At which share of Sr replaced by Ca does Sr2BrN (R-3m) have a transverse speed of sound of 3.035 km/s, within 0.040 km/s? We answer this question with PET-OMAD-S calculations in UPET 0.3.1. For this question, the available settings are 0, 25, 50, 75 and 100 %, and we cannot compute any values in between.

We start at 100 % and obtain 3.258 km/s.

I start at one end of the range, and the result is too high. This leaves settings on one side only. With 75 %, the value becomes 3.008 km/s. This lies within the tolerance of the target, so the search ends after two runs.